We want the biaxial strain in the (0001) plane at which the mean nearest-neighbour distance of Nb3N2 (R-3m) comes to 2.1935 Å, give or take 0.0005 Å. Calculations with PET-MAD-S 1.6 in UPET 0.3.1 should tell us. Keep in mind that the calculations can only be done at 0, +1, +2 and +3 %.

The first run, at 0 %, gives 2.1909 Å. So far the result is too low. We know that stretching a crystal usually moves its atoms apart, so that points to +2 % as the next setting. It gives 2.1966 Å. A straight line through the last two runs reaches the target at about +0.9 %. The nearest available setting is +1 %, which gives 2.1933 Å. Close enough to the target of 2.1935 Å, so we are done after three runs.